A search among crystals of space group Pc for a crystal with a given formation energy

Among 11 crystals of space group Pc, we seek one whose formation energy equals -3.10 eV/atom within 0.10 eV/atom. The formation energy is computed with PBEsol in GPAW, for a single candidate per run. Before the search, the mean atomic mass of each candidate is available. The values are these:

\begin{tabular}{lr}
\hline
candidate & mean atomic mass (u) \\
\hline
TaSbO4 & 61.1 \\
TaNbSb2 & 129.3 \\
Sc3InO6 & 34.6 \\
Hg2BiSbAs2 & 147.0 \\
Sb4SeS & 99.7 \\
Ga3AlAs4 & 67.0 \\
HfNbO4 & 55.9 \\
Na2AlGaTe4 & 81.6 \\
YTaSiGe & 92.6 \\
Sn2Pb2TeSeS2 & 115.3 \\
HfVSe4 & 90.9 \\
\hline
\end{tabular}

For crystals of space group Pc, earlier results indicate that the formation energy is mostly higher when the mean atomic mass is higher. The next candidate is chosen with this in mind.

For Ga3AlAs4, the first candidate, the formation energy is -0.34 eV/atom. We are above the target and go to a lower mean atomic mass: the calculation for HfNbO4, with a mean atomic mass of 55.9 u, yields -3.05 eV/atom. Hence this crystal is the one we set out to find, and the search ends.